At which biaxial strain in the (0001) plane does the mean nearest-neighbour distance of ZnHgSeS (R3m) reach 2.4059 Å, within 0.0020 Å? Calculations with LDA in CP2K answer this. We can compute results at -1.5, 0, +1.5 and +3 %, and at no other setting.

A first run at 0 % gives 2.3831 Å. The current result is too low. Because stretching a crystal usually moves its atoms apart, the search turned to +3 %, which gave 2.4049 Å. The search ends here. The setting +3 % gives 2.4049 Å, which meets the target.